Which of the crystals that contain bismuth reaches the wanted band gap?

Our aim is a crystal with a band gap of 0.9 eV, within 0.1 eV, among 10 crystals that contain bismuth. We calculate candidates one after the other with HSE06@PBE in GPAW. We relax the crystal structures with r2SCAN+D3(BJ) before these calculations. The table below lists the mean atomic mass of each candidate, which is already known.

| candidate | mean atomic mass (u) |
|---|---|
| Na2Bi2SO3 (Imm2) | 68.00 |
| Bi4SeS3Cl4 (Pm) | 96.07 |
| Hg3Bi2S2Cl8 (C2/m) | 91.16 |
| BiSeCl (Pnma) | 107.80 |
| Cd3Bi2S2Cl8 (C2/m) | 73.53 |
| Zn3Bi2S2Cl8 (C2/m) | 64.12 |
| BiI3 (R-3) | 147.42 |
| Bi3SbTe5S (Cm) | 141.88 |
| BiBrO (Pnma) | 101.63 |
| BiCl (C2/m) | 122.22 |

For crystals that contain bismuth, earlier results show that the band gap mostly falls as the mean atomic mass rises, with a higher mean atomic mass giving a smaller band gap. This steers the search.

Our first calculation, for Zn3Bi2S2Cl8, yields a band gap of 3.7 eV. The result is too high, so we move to a crystal with a higher mean atomic mass: Bi3SbTe5S, with 141.88 u. It gives 0.6 eV. To bring the value up, we take BiCl, a crystal with a lower mean atomic mass of 122.22 u. The result is 0.9 eV. The result identifies this crystal as the one sought, which completes the search.